We seek the strain along [001] under uniaxial stress at which Ge3SnSe3S (Pmm2) has a density of 5.629 g/cm³, within 0.005 g/cm³. The answer comes from PBEsol calculations in GPAW. Only the settings -1.5, -0.75, 0, +0.75 and +1.5 % are available for runs.

First, a run at +1.5 %. It gives 5.584 g/cm³. A value that is too low calls for a change of setting. Since stretching a crystal usually lowers its density, the change went toward +0.75 %. This gave 5.606 g/cm³.

The last two runs suggest, on a straight line, about -0.03 %. So the next run is at 0 %, the nearest setting. It gives 5.630 g/cm³. The value falls within the tolerance. The search took three runs in all.